Among 11 crystals that contain magnesium, one with a formation energy of −2.116 eV/atom, within 0.090 eV/atom, is sought. The formation energy is obtained with PBE in the unnamed plane-wave code, one candidate per run.

For each candidate, the mean atomic mass is available in advance:

| candidate | structure | mean atomic mass (u) |
|---|---|---|
| Mg4HgO5 | R-3m | 37.78 |
| Mg4ZnO5 | R-3m | 24.26 |
| Mg2Zn3Te3Se2 | R3m | 78.55 |
| MgZn4CdO6 | Cm | 41.19 |
| Mg2ZnSe2S | I-4m2 | 50.67 |
| Mg2Sn2As3 | R3m | 72.97 |
| Mg4CuO5 | R-3m | 24.08 |
| Mg4CdO5 | R-3m | 28.96 |
| La12Mg2InPb | P1 | 127.35 |
| Mg6Al3GaO12 | Cm | 22.20 |
| CaMg2HgO4 | R3m | 44.16 |

Among crystals that contain magnesium, a higher mean atomic mass has mostly gone with a higher formation energy in earlier results. The choice of candidates follows this trend.

Mg6Al3GaO12 is calculated first and gives −2.580 eV/atom. The result is too low, so the next candidate has a higher mean atomic mass: Mg4HgO5, at 37.78 u. It gives −2.119 eV/atom. This is within the tolerance. The search ends after two runs with this crystal.